# Dependence of the volume per atom of Zn3CdSeS3 (Cm) on the biaxial strain in the (001) plane

This section determines the biaxial strain in the (001) plane that brings the volume per atom of Zn3CdSeS3 (Cm) to 21.908 Å³, to within 0.020 Å³, using r2SCAN as implemented in the unnamed plane-wave code. Calculations are available only at the settings -0.8, 0, +0.8 and +1.6 %.

The initial run is made at 0 % and gives 21.745 Å³.

At this stage the value was too low. It is known that stretching a crystal usually gives it more volume. The search therefore turned to +0.8 %, and the result was 21.911 Å³.

That result is within the tolerance, and the search is complete after two runs.